At which biaxial strain in the (001) plane does the density of Si2GeSn (Cm) come to 4.15 g/cm³, within 0.01 g/cm³? Calculations with PBE in SIESTA answer this. Only the settings -1, -0.5, 0, +0.5 and +1 % can be run.

Starting at +0.5 %, the calculation gives 4.05 g/cm³. Status: too low. Because stretching a crystal usually lowers its density, the search moves to −0.5 %, which yields 4.11 g/cm³. The last two runs, joined by a straight line, give an estimate of about −1.17 %. The next run is at −1 %, the nearest setting available, and gives 4.15 g/cm³. This is within tolerance of the target, and the search ends.

Runs described above, in the order in which they were made:

| strain (%) | density (g/cm³) |
|---|---|
| 0.5 | 4.05 |
| −0.5 | 4.11 |
| −1 | 4.15 |